Choosing the biaxial strain in the (001) plane that gives GaSb (zinc blende) its target mean nearest-neighbour distance

Which biaxial strain in the (001) plane gives GaSb (zinc blende) a mean nearest-neighbour distance of 2.6272 Å, within 0.0020 Å? Runs with PBEsol in GPAW 26.7.0 settle this. The runs are restricted to -2, -1, 0, +1 and +2 %, and no other settings are available.

The first run, at 0 %, gives 2.6465 Å.

The value so far is too high. Since stretching a crystal usually moves its atoms apart, the next setting to try is −2 %, which gives 2.6277 Å.

The result agrees with the target of 2.6272 Å within the tolerance, so no further runs are needed.